Which of the 9 crystals of space group P-6m2 has a mean nearest-neighbour distance of 1.959 Å, within 0.040 Å, is found by calculating candidates in turn with LDA in GPAW.

The following table lists the mean atomic mass of the candidates, which is known beforehand.

| candidate | mean atomic mass (u) |
|---|---|
| BAs | 43 |
| YNbSe4 | 83 |
| TiSiC2 | 25 |
| ZrMoS4 | 53 |
| Rb3ICl2 | 76 |
| Ga2TeSe | 87 |
| MoBC | 40 |
| CaGa5 | 65 |
| Zn3BiAs2P | 84 |

For crystals of space group P-6m2, earlier results indicate that the mean nearest-neighbour distance is mostly larger where the mean atomic mass is higher. The choice of candidates follows this trend. First candidate: YNbSe4, with 2.690 Å. The value is above the target. The next candidate, BAs, has a lower mean atomic mass of 43 u and yields 1.931 Å. This is the crystal that was looked for. The search took two runs.